# Searching films that contain cobalt for a target density of states near the Fermi level

The task is to find, among 12 films that contain cobalt, a crystal with a density of states near the Fermi level of 0.526 states/eV per atom, to within 0.030 states/eV per atom. Each candidate is calculated separately with PBEsol in VASP. Previous calculations provide the mean nearest-neighbour distance of each candidate. The table lists them.

| candidate | crystal structure | film | mean nearest-neighbour distance (Å) |
|---|---|---|---|
| AlCo3B2(010) | – | 11 Å, Al at the surface | 2.055 |
| CoCuSi4(11-20) | R-3m | 5.8 Å | 2.317 |
| CoCu(11-20) | WC type | 12.3 Å | 2.389 |
| Al2GaCo2(11-20) | P3m1 | 8.0 Å | 2.388 |
| Co2Pd(001) | Immm | 15.8 Å | 2.474 |
| Co3Ni2Ru(110) | Pmmm | 8.1 Å | 2.415 |
| AlCo(11-20) | WC type | 8.1 Å | 2.368 |
| CoNiSi2(010) | Pmc2_1 | 11.5 Å | 2.235 |
| MnCoGe2(100) | C2/m | 5.5 Å | 2.403 |
| CoPtSi2(010) | Pmc2_1 | 5.9 Å | 2.266 |
| CoSb2O6(100) | P4_2/mnm | 4.7 Å | 1.940 |
| CoAg2Sn(100) | P4/nmm | 8.2 Å | 2.635 |

Within films that contain cobalt, earlier results show that the density of states near the Fermi level is mostly higher when the mean nearest-neighbour distance is larger. Candidates are chosen with this in mind.

Starting with MnCoGe2(100), we get 0.616 states/eV per atom.

This is too high, so the next candidate has a smaller mean nearest-neighbour distance: AlCo(11-20), with 2.368 Å. It gives 0.834 states/eV per atom.

AlCo(11-20) does not follow the rule of thumb: its result lies further from the target. Other factors besides the mean nearest-neighbour distance matter, so we continue. Since the value is above the target, the next choice is CoNiSi2(010), whose mean nearest-neighbour distance is smaller at 2.235 Å. The result is 0.501 states/eV per atom.

The search ends with this crystal, which meets the target after three runs.